**Setting the strain normal to the plane of ZnCoTe2 (P3m1) by adjustment of biaxial strain in the (11-20) plane**

The objective is a strain normal to the plane of -0.714 % for ZnCoTe2 (P3m1), to within 0.200 %, by adjusting the biaxial strain in the (11-20) plane. Each run is a MACE-MPA-0 calculation in MACE 0.3.16. Calculations are available only at the following settings: -1.5, -0.75, +0.75 and +1.5 %.

The starting point is +1.5 %. The result there is -1.507 %. At this stage the result is too low. It is known that a crystal that is stretched in a plane usually gets thinner across it. The search therefore moves to -0.75 %, where the value is 0.782 %.

Using a linear estimate from the last two runs, the target lies at about +0.72 %. The nearest available setting, +0.75 %, gives -0.762 %. This meets the tolerance, and the search is complete after three runs.